CsO (Immm): setting the minimum direct gap by changing the biaxial strain in the (001) plane

This search looks for the biaxial strain in the (001) plane at which the minimum direct gap of CsO (Immm) comes to 1.764 eV, within 0.008 eV. Each run uses WC in GPAW 26.7.0. All structures come from an earlier relaxation with r2SCAN. Only the values -1.2, 0, +1.2 and +2.4 % can be sampled in the calculations.

We start at −1.2 %. The result is 1.865 eV. Run one used the outermost setting, and the value came out too high. The remaining settings are all on one side. The search moved to 0 %. This run gave 1.817 eV. A straight line through the last two runs reaches the target at about +1.3 %. The nearest available setting is +1.2 %, which gives 1.778 eV. The step went the right way. Going further, to +2.4 %, gives 1.740 eV. None of the available settings fits. The target of 1.764 eV lies between the results of the neighbouring settings +1.2 % and +2.4 %. Neither is close enough. The best is +1.2 %, which gives 1.778 eV. By a straight line, the target would be reached at about +1.6 %.